Here we look for a biaxial strain in the (0001) plane that brings the in-plane stress of WN (P6_3/mmc) to 12.9 GPa. The tolerance is 2.0 GPa. The runs use PBEsol in Quantum ESPRESSO 7.5. Keep the available settings in mind. They are -3, -1.5, +1.5 and +3 %, and nothing in between.

The first try is at -3 %, and it gives -28.4 GPa. With the value too low, we look to what we know: more stretching needs more tensile stress. This points to +1.5 %, which gives 11.5 GPa. That falls within the tolerance. We are done after two runs.